Calculations with CP2K 2026.2, using PBE+D3, are employed to determine the biaxial strain in the (100) plane at which the volume per atom of Hg3TeS2 (C2) equals 27.538 Å³ to within 0.060 Å³. Calculations are, however, available only at 0, +1.2, +2.4 and +3.6 %, so the answer must be drawn from these settings alone.

We begin at 0 %, which gives 26.790 Å³.

+2.4 % is the setting taken next. The reasoning is straightforward: the value is at present too low, and stretching a crystal usually gives it more volume. At +2.4 % the calculation gives 27.526 Å³.

This falls within the tolerance, and the search concludes after two runs.